Which biaxial strain in the (001) plane gives AlWO4 (Cmmm) a mean nearest-neighbour distance of 1.907 Å? The tolerance is 0.001 Å. Runs with r2SCAN-L in VASP 6.6.1 settle this. Each run must use one of the settings -0.75, 0, +0.75 and +1.5 %.

At 0 % the result is 1.897 Å. The value so far is too low. It is known that stretching a crystal usually moves its atoms apart. The next setting is chosen on the side this points to. That setting is +0.75 %. It gives 1.907 Å. This value counts as a match for the target of 1.907 Å. The search ends here.